We are looking for a crystal among 9 crystals of space group P6_3cm whose formation energy is -1.61 eV/atom, to within 0.06 eV/atom. Each candidate is calculated with PBE in VASP 6.6.1, one after the other. Earlier calculations already give the volume per atom for every candidate. These values are collected here.

```
candidate	volume per atom (Å³)
Li8RhO6	9.8
Li8CoS6	17.8
Li8IrO6	9.9
Tb2AlCo	21.2
Li8CoO6	9.6
Li8CoSe6	20.7
Dy2AlFe	21.2
Mg2MnNi	16.3
Sc2ZnNi	17.6
```

Among crystals of space group P6_3cm, a larger volume per atom has mostly gone together with a higher formation energy in earlier results. That trend helps decide which candidate to try next.

We started with Tb2AlCo, which gives -0.31 eV/atom. The target lies lower, so we went to a crystal with a smaller volume per atom: Li8IrO6, at 9.9 Å³, which gives -1.58 eV/atom. This is within the tolerance, so this crystal is the one sought.